# Si3Ge3N8 (P-6): the strain along [0001] under uniaxial stress that gives a wanted volume per atom

Using UPET and PET-OMat-S, we sought the strain along [0001] under uniaxial stress at which the volume per atom of Si3Ge3N8 (P-6) comes to 11.464 Å³, with a tolerance of 0.010 Å³. Runs are available only at -2, -1, 0, +1 and +2 %.

The run at -1 % comes first and gives 11.534 Å³. With the value too high and given that stretching a crystal usually gives it more volume, the search continues at -2 %: 11.460 Å³. That matches 11.464 Å³ within tolerance, so the search stops here, after two runs. By interpolation, the value 11.464 Å³ itself lies at about -1.95 %.